**Screening films that contain sodium for a set value of ionisation energy**

Candidates from a set of 12 films that contain sodium are calculated in turn, with LDA in GPAW 26.7.0, until one has an ionisation energy within 0.20 eV of 4.77 eV.

The mean nearest-neighbour distance of each candidate is known from earlier calculations and is listed below.

| candidate | crystal structure | film | mean nearest-neighbour distance (Å) |
|---|---|---|---|
| NaLuS2(11-20) | R-3m | 7.6 Å | 2.577 |
| NaYF4(11-20) | R-3m | 3.8 Å | 2.125 |
| NaAlSeS(11-20) | R3m | 12.6 Å | 2.457 |
| NaAlSi(100) | P4/nmm | 4.1 Å | 2.563 |
| Na3Bi(0001) | P6_3/mmc | 19.2 Å | 3.086 |
| Na2S(110) | antifluorite | 15.8 Å | 2.730 |
| NaTiAsCl(11-20) | R3m | 7.0 Å | 2.565 |
| NaCNO(11-20) | R3m | 3.5 Å | 1.443 |
| NaBiF4(11-20) | R-3m | 6.0 Å | 2.222 |
| NaF(001) | rock salt | 9.0 Å | 2.253 |
| NaNbSeS(11-20) | P-6m2 | 6.8 Å | 2.508 |
| NaLaO2(11-20) | R-3m | 5.4 Å | 2.297 |

The choice is guided by earlier results for films that contain sodium. In these, a larger mean nearest-neighbour distance mostly accompanies a lower ionisation energy. The calculation for Na3Bi(0001), the first candidate, yields 3.01 eV. A value below the target calls for a smaller mean nearest-neighbour distance. The choice is Na2S(110), whose mean nearest-neighbour distance is 2.730 Å, and its result is 4.83 eV. This crystal is the one sought, and the search ends.